The question was which of 12 crystals of two elements had a band gap of 0.82 eV, within 0.20 eV. We calculated the band gap one candidate at a time, with mBJ in VASP. All the crystal structures had been relaxed beforehand with PBE, and those were the structures the calculations used. For every candidate the mean atomic mass was on hand from the start, listed in the table below.

\begin{tabular}{lrr}
\hline
candidate & structure & mean atomic mass (u) \\
\hline
BP & zinc blende & 21 \\
Ta2O5 & C2/c & 63 \\
InTe & I4/mcm & 121 \\
ZrO2 & Pca2\_1 & 41 \\
YF3 & Fm-3m & 36 \\
Y2O3 & R-3c & 45 \\
Au2O3 & Fdd2 & 88 \\
Au2S3 & Fdd2 & 98 \\
Au2Se3 & Fdd2 & 126 \\
AlAs & wurtzite & 51 \\
SnO2 & rutile & 50 \\
SrSe & rock salt & 83 \\
\hline
\end{tabular}

Earlier work on crystals of two elements had shown that a higher mean atomic mass mostly meant a smaller band gap, so we chose accordingly. We picked SnO2 to start with, and it came out at 2.48 eV. The value was too high. Next came SrSe, a crystal with a higher mean atomic mass (83 u), and it gave 3.17 eV. SrSe broke the rule of thumb and moved away from the target, so more than mean atomic mass was at play. The search went on. To bring the value down, the next pick had a higher mean atomic mass. It was InTe, whose mean atomic mass was 121 u, and the result was 0.23 eV. To bring the value up, the next pick had a lower mean atomic mass. It was Au2S3, whose mean atomic mass was 98 u, and the result was 0.70 eV. That matched 0.82 eV, which made this the crystal we had been after.